We want a crystal with a minimum direct gap of 0.6 eV, within 0.1 eV, from a list of 12 crystals of space group Pmm2. Method: HSE06, program: VASP, one candidate per run. The crystal structures were relaxed beforehand with PBEsol.

Known mean atomic mass values for the candidates:

```json
[
  {"candidate": "GaIn3P4", "mean atomic mass (u)": 67.26},
  {"candidate": "Mg3CdTe3Se", "mean atomic mass (u)": 80.89},
  {"candidate": "LiInSn2O6", "mean atomic mass (u)": 45.52},
  {"candidate": "AlTlAsP", "mean atomic mass (u)": 84.31},
  {"candidate": "SrZrTiPbO6", "mean atomic mass (u)": 52.99},
  {"candidate": "Pb2SeS", "mean atomic mass (u)": 131.36},
  {"candidate": "Ta2O5", "mean atomic mass (u)": 63.13},
  {"candidate": "HfWO5", "mean atomic mass (u)": 63.19},
  {"candidate": "GaAl3As4", "mean atomic mass (u)": 56.29},
  {"candidate": "SrHfTiPbO6", "mean atomic mass (u)": 61.72},
  {"candidate": "Zn3CdTe3Se", "mean atomic mass (u)": 96.29},
  {"candidate": "BaCaTi2O6", "mean atomic mass (u)": 36.91}
]
```

The choice is guided by earlier results for crystals of space group Pmm2, where a higher mean atomic mass mostly came with a smaller minimum direct gap. The first run is GaIn3P4, giving 1.7 eV. The last result is above the target, so the search moves to a higher mean atomic mass. AlTlAsP, with 84.31 u, gives 0.8 eV. Since the value exceeds the target, the next candidate is Zn3CdTe3Se, whose mean atomic mass is higher at 96.29 u. Its result is 2.0 eV. The result for Zn3CdTe3Se goes against the guide, so there is more at play than mean atomic mass. We keep going. Since the value exceeds the target, the next candidate is Pb2SeS, whose mean atomic mass is higher at 131.36 u. Its result is 0.6 eV. Pb2SeS meets the target with 0.6 eV, after four runs.